We look for a crystal among 16 crystals that contain tin whose maximum zone-centre phonon frequency without LO shift is 129.54 cm⁻¹, to within 30.00 cm⁻¹. Each candidate is calculated in turn with MACE-MPA-0, using MACE 0.3.16. Earlier calculations provide the mean nearest-neighbour distance for every candidate, as summarised below.

\begin{tabular}{lrr}
\hline
candidate & structure & mean nearest-neighbour distance (Å) \\
\hline
K2HgSnBr6 & P4/mmm & 3.060 \\
Ge2SnS3 & C2/m & 2.695 \\
SnSiO4 & P-3m1 & 1.745 \\
Zn4SnS5 & R-3m & 2.585 \\
SiSn3C2 & P3m1 & 2.167 \\
Ag2AuSn & Heusler & 2.940 \\
HfGe2SnO8 & I-4m2 & 1.826 \\
CoNi2Sn & F-43m & 2.563 \\
ZnSnO2 & C2/m & 2.131 \\
Ge2SnC3 & P3m1 & 1.895 \\
BaZrHfSnO6 & R3m & 2.170 \\
HfNbSn2O6 & Fm-3m & 2.220 \\
Ge3Sn5C4 & P3m1 & 2.165 \\
Si2GeSn & P3m1 & 2.444 \\
HfSnPb2O6 & I4mm & 2.164 \\
In2Ni3Sn & P6/mmm & 2.635 \\
\hline
\end{tabular}

Earlier results for crystals that contain tin show that those with a larger mean nearest-neighbour distance mostly have a lower maximum zone-centre phonon frequency without LO shift. This guides the choice of the next candidate.

Starting with Ge2SnS3, we obtain a maximum zone-centre phonon frequency without LO shift of 244.92 cm⁻¹.

Since the value is too high, the next candidate is Ag2AuSn, with a larger mean nearest-neighbour distance of 2.940 Å. Its result is 115.93 cm⁻¹.

Since this is within the tolerance of the target, no further crystals need to be examined.